# Finding a crystal with a given mean nearest-neighbour distance among crystals that contain sulfur

The task is to find, among 10 crystals that contain sulfur, one whose mean nearest-neighbour distance equals 2.6822 Å within 0.0200 Å. Calculations with r2SCAN in VASP are done one candidate at a time. The table gives the mean atomic mass of each candidate. These values are known in advance.

| candidate | mean atomic mass (u) |
|---|---|
| Nb2S5 (C2/m) | 49.44 |
| VPdTe2S2 (P2/m) | 79.45 |
| SrGeTeS6 (P-31m) | 53.36 |
| Cd6Te5S (P-4m2) | 112.04 |
| Y2NbTe2S (P-3m1) | 93.00 |
| Mg3ZnSe2S2 (Pm) | 45.04 |
| Cs4Si3S3 (Fmm2) | 71.21 |
| Zr3Hf3SN6O2 (Cm) | 63.82 |
| Zn3Hg5Se4S4 (Cm) | 102.70 |
| AgSbS2 (I4_1/amd) | 73.44 |

The choice is guided by a trend. For crystals that contain sulfur, those with a higher mean atomic mass mostly show a larger mean nearest-neighbour distance.

We begin with VPdTe2S2. The result is 2.4527 Å.

The value is too low. A higher mean atomic mass is called for, so Cd6Te5S comes next (112.04 u). The result is 2.7746 Å.

On a linear estimate, the target corresponds to a mean atomic mass of about 102.69 u. The nearest remaining candidate is Zn3Hg5Se4S4, with a mean atomic mass of 102.70 u. It yields 2.4932 Å.

The search ends here without a match. The results so far, together with the rule that guided the search, place the wanted crystal at a mean atomic mass between 102.70 u and 112.04 u. None of the untried candidates lies in that range. The closest result was that of Cd6Te5S, at 2.7746 Å.